The target is a film height of 6.803 Å ± 0.004 Å for GaSbTeSe2 (single layer). The share of Ga replaced by In is varied and each setting is evaluated with SevenNet-l3i5+D3(BJ) in SevenNet. Calculations are available only at the following settings: 0, 33.3, 66.7 and 100 %.

An initial run at 100 % gives 6.815 Å. With the first result, obtained at the end of the range, exceeding the target, the remaining candidates all lie on one side. 33.3 % follows and yields 6.781 Å. A linear fit to the two most recent results places the target near 76 %. At 66.7 %, the nearest setting available, the result is 6.804 Å. As this is within tolerance of the target value, no further runs are needed.